At which biaxial strain in the (001) plane does the mean nearest-neighbour distance of MgF2 (rutile) reach 1.9905 Å, within 0.0030 Å? Calculations with SevenNet-0 in SevenNet answer this. Runs can be made at -2, -1, 0, +1 and +2 % only.

The first run, at 0 %, gives 2.0086 Å. The last result was too high. In general, stretching a crystal usually moves its atoms apart. This led to -2 % as the next setting, with a result of 1.9701 Å. By a linear estimate, the target lies at about -0.9 %. The run is made at -1 %, the nearest possible setting. It yields 1.9890 Å. The value is within the tolerance of the target, so the search stopped.